Our goal is a density of 8.3 g/cm³, within 0.4 g/cm³, and the candidates are 11 crystals of space group P-6m2 that contain nitrogen. Each is calculated separately with PBEsol using VASP.

Each candidate's mean atomic mass, known beforehand, appears in the table that follows.

| candidate | mean atomic mass (u) |
|---|---|
| TiW2N3 | 76.3 |
| HfWN2 | 97.6 |
| TaMo2N3 | 69.1 |
| Sc2AgSnN4 | 46.6 |
| Sc2AgSiN4 | 35.2 |
| WMo2N3 | 69.6 |
| Zr2TiNbN4 | 47.4 |
| Nb4CN3 | 53.2 |
| Sc2AgGeN4 | 40.8 |
| Nb2CrN3 | 46.6 |
| W5MoN6 | 91.6 |

For crystals of space group P-6m2 that contain nitrogen, earlier results suggest that the mean atomic mass and the density tend to rise together: a higher mean atomic mass mostly comes with a higher density. This guides the choice of candidates. Our first calculation is for TiW2N3, and it returns a density of 12.8 g/cm³. Being above the target, the result points toward a lower mean atomic mass, so we calculate Nb4CN3 (53.2 u) and find 8.2 g/cm³. With that, the search is over, since this crystal matches the target within the tolerance after two runs.